Bismuth-doped crystals: looking for a suitable change in volume per atom

I looked for one of 13 bismuth-doped crystals with a change in volume per atom of 3.747 % within 0.100 %, calculating the candidates one by one with r2SCAN+rVV10 in the unnamed plane-wave code.

The table below gives the distance to the site's neighbours for each candidate, taken from earlier calculations.

| candidate | crystal structure | defect | mean distance to neighbours (Å) |
|---|---|---|---|
| SiS2 | Ibam | Bi-doped, cell of 48 atoms | 2.5870 |
| SiO2 | I-42d | Bi-doped, cell of 48 atoms | 2.0965 |
| Nb3Sn | Pm-3n | Bi-doped, cell of 32 atoms | 2.9893 |
| Ge4TeSeS2 | Pm | Bi-doped, cell of 32 atoms | 2.7895 |
| Cu2ZnSnS4 | I-42m | Bi-doped, cell of 32 atoms | 2.6649 |
| GeSb2Te3S | R3m | Bi-doped, cell of 28 atoms | 2.9854 |
| In2O3 | R-3c | Bi-doped, cell of 40 atoms | 2.3281 |
| SrSnB2O6 | R-3 | Bi-doped, cell of 40 atoms | 2.2141 |
| WSi2 | P6_222 | Bi-doped, cell of 27 atoms | 2.7591 |
| CuSiO3 | Pmma | Bi-doped, cell of 30 atoms | 2.0792 |
| Hf2Te3Se | P3m1 | Bi-doped, cell of 24 atoms | 3.1636 |
| Sr2RuO4 | I4/mmm | Bi-doped, cell of 35 atoms | 2.0902 |
| La2MgGeO6 | R-3 | Bi-doped, cell of 70 atoms | 2.1430 |

Past results for bismuth-doped crystals show the distance to the site's neighbours and change in volume per atom moving in opposite directions for the most part, with a larger distance to the site's neighbours generally meaning a smaller change in volume per atom. That shaped the order of the search.

1. Bi-doped Cu2ZnSnS4 was calculated first and gave a change in volume per atom of 2.635 %.
2. That is too low, so the next candidate had a smaller distance to the site's neighbours: Bi-doped In2O3, at 2.3281 Å. It gave 1.604 %.
3. With Bi-doped In2O3 the search went backwards, despite the rule of thumb, so the distance to the site's neighbours evidently isn't everything. With the result too low, I turned to Bi-doped CuSiO3, which has a smaller distance to the site's neighbours (2.0792 Å), and obtained 3.722 %.

So this is the crystal in question, and the search ended after three runs.